Screening crystals of space group P3m1 that contain carbon by mean nearest-neighbour distance

Which of these 11 crystals of space group P3m1 that contain carbon reaches a mean nearest-neighbour distance of 2.526 Å, within 0.010 Å? We find out by running r2SCAN+SOC in the unnamed code on one candidate after another.

For each candidate we already know the mean atomic mass, shown in the table below.

\begin{tabular}{lr}
\hline
candidate & mean atomic mass (u) \\
\hline
TiWC & 81 \\
CaZrSeC & 56 \\
Ta2Nb2CN & 96 \\
WSi2C3 & 46 \\
Ge2Pb3C & 130 \\
TaSi2C3 & 46 \\
V3Al2WC2 & 52 \\
Nb2W2CN3 & 76 \\
MgZrSeC & 52 \\
Ta2Nb2CN3 & 75 \\
NbSi5C6 & 25 \\
\hline
\end{tabular}

For crystals of space group P3m1 that contain carbon, earlier results suggest a simple rule: a higher mean atomic mass mostly means a larger mean nearest-neighbour distance. We follow it here.

First up is NbSi5C6, with a mean nearest-neighbour distance of 1.907 Å. Below the target, so we choose Ge2Pb3C, whose mean atomic mass of 130 u is higher, and obtain 2.521 Å. That matches 2.526 Å within the tolerance, so this crystal is our answer.